This section determines, by PBE+U calculations in Quantum ESPRESSO, the biaxial strain in the (001) plane that brings the mean nearest-neighbour distance of HfTiO4 (I-4m2) to 2.0139 Å with a tolerance of 0.0008 Å. It should be borne in mind that the workflow permits runs at -1, 0, +1 and +2 % alone.

A first calculation at 0 % returns 2.0086 Å.

The value so far is too low. Since stretching a crystal usually moves its atoms apart, the next setting lies on the side this indicates, and +1 % gives 2.0122 Å.

The step helped but fell short, and so +2 %, beyond it, is tried next. It gives 2.0163 Å.

Between the adjacent settings +1 % and +2 % the result crosses 2.0139 Å, but neither result is within tolerance, so no available setting qualifies. The closest is +1 % (2.0122 Å). Interpolating linearly between them gives an estimate of about +1.4 %.